The question is at which biaxial strain in the (0001) plane the density of Ge2As2Te5 (P-3m1) reaches 6.289 g/cm³, within 0.010 g/cm³. Calculations with rev-vdW-DF2 in VASP answer it. The calculations cover only the settings -2, -1, 0, +1 and +2 %.

The first run, at +2 %, gives 6.124 g/cm³. So far the value is too low. It is known that stretching a crystal usually lowers its density. The search therefore moves to 0 %, which gives 6.231 g/cm³.

A straight line through the last two points crosses the target at about -1.1 %. The run at -1 %, the nearest setting, gives 6.287 g/cm³. This meets the target of 6.289 g/cm³ within the tolerance. The search is complete.